The task is to determine at which share of Nd replaced by La the mean nearest-neighbour distance of Nd2Zr2O7 (Fd-3m) comes to 2.189 Å within 0.001 Å. Each run is a MACE-MPA-0 calculation in MACE. Only the settings 0, 25, 50, 75 and 100 % are open to calculation, so the search proceeds over this list alone.

The first run, at 75 %, gives 2.184 Å. The result falls short of the target. To learn which way to go, we add a run at 25 %, which yields 2.180 Å. The last step went the wrong way, so we try 100 %, on the other side. This gives 2.189 Å. That is close enough to 2.189 Å to meet the tolerance, and the search is therefore finished.